Screening crystals of space group I-4 that contain arsenic for a target band gap

Using HSE06 in the unnamed code, candidates from 11 crystals of space group I-4 that contain arsenic are calculated one after another to find a band gap of 1.13 eV, within 0.04 eV. Each candidate's volume per atom, known from earlier calculations, appears in the following table.

| candidate | volume per atom (Å³) |
|---|---|
| Be2GeSnAs4 | 20.914 |
| Zn2GeSnAs4 | 24.134 |
| Mg2SiGeAs4 | 24.061 |
| MgZnGe2As4 | 23.763 |
| MgBeGe2As4 | 22.165 |
| BeCdSi2As4 | 21.344 |
| MgBePb2As4 | 25.959 |
| Ag2AsPN4 | 11.841 |
| ZnAlGaSiAs4 | 22.308 |
| ZnCdSi2As4 | 22.828 |
| MgBeSi2As4 | 21.118 |

For crystals of space group I-4 that contain arsenic, earlier results point to a link: a larger volume per atom usually comes with a smaller band gap. The search uses this as a guide.

A first calculation, for BeCdSi2As4, yields a band gap of 1.80 eV.

With the result too high, MgBePb2As4 is chosen for its larger volume per atom of 25.959 Å³. It yields 0.38 eV.

Linear estimation from the last two results suggests a volume per atom of about 23.521 Å³. With 23.763 Å³, MgZnGe2As4 is the nearest candidate left. It yields 1.13 eV.

The target of 1.13 eV is met by MgZnGe2As4, at 1.13 eV, after three runs.